The question: at which share of Te replaced by Se does the volume per atom of MgGa2Te4 (I-4) reach 31.275 Å³, within 0.400 Å³? We answer it with MS1 calculations in VASP 6.6.1. Only 0, 25, 50, 75 and 100 % can be used as settings.

We start at 0 %. The result is 33.059 Å³. The first run used the setting at one end of the range, and its value came out too high. Only settings on one side remain, so 50 % is next. It gives 29.540 Å³. Draw a straight line through the last two points. It hits the target near 25 %. The next run is at 25 % and gives 31.247 Å³. The tolerance is met, and no further run is needed.

Below are all the runs from above. They appear in the order in which they were made.

| share replaced (%) | volume per atom (Å³) |
|---|---|
| 0 | 33.059 |
| 50 | 29.540 |
| 25 | 31.247 |